Searching selenium-doped crystals for a wanted substitution energy

Our task is to find, among 11 selenium-doped crystals, a crystal whose substitution energy is -0.5 eV, within 0.1 eV. We use r2SCAN in the unnamed code and calculate one candidate after another. Each candidate's change in volume per atom is known from earlier calculations, as shown in this table:

```
candidate,crystal structure,defect,change in volume (%)
BaZnSnSb2,Cmc2_1,"Se-doped, cell of 30 atoms",-0.7
Cu2AgPS4,Pmn2_1,"Se-doped, cell of 32 atoms",1.1
Ba2CuHgS4,P4/mmm,"Se-doped, cell of 32 atoms",0.7
Zr2S,CdI2 type,"Se-doped, cell of 27 atoms",1.0
Al4SbAs2P,P-42m,"Se-doped, cell of 32 atoms",0.7
CdSiAs2,I-42d,"Se-doped, cell of 32 atoms",0.9
Ge,P4_32_12,"Se-doped, cell of 48 atoms",0.9
ZnAl2O4,spinel,"Se-doped, cell of 56 atoms",2.1
Cu2ZnSnS4,I-42m,"Se-doped, cell of 32 atoms",2.3
Sc2S3,Fddd,"Se-doped, cell of 40 atoms",0.5
ScIn3S6,R3,"Se-doped, cell of 30 atoms",0.7
```

For selenium-doped crystals, a larger change in volume per atom mostly goes with a higher substitution energy, as earlier results show. That helps us decide which candidate to try. For Se-doped Ge, the first one we try, the substitution energy is 1.0 eV. Since the result is too high, the next candidate should have a smaller change in volume per atom. We take Se-doped Ba2CuHgS4 (0.7 %) and get 0.0 eV. Too high. So we look for a smaller change in volume per atom and choose Se-doped Sc2S3, at 0.5 %. Its result is 0.5 eV. This time the rule of thumb did not work: the result for Se-doped Sc2S3 moved away from the target. Other things besides the change in volume per atom matter, and the search goes on. We are above the target, which points to a smaller change in volume per atom. The next candidate is Se-doped BaZnSnSb2, with a change in volume per atom of -0.7 %, and it gives -0.6 eV. This crystal matches the target of -0.5 eV, so we are done after four runs.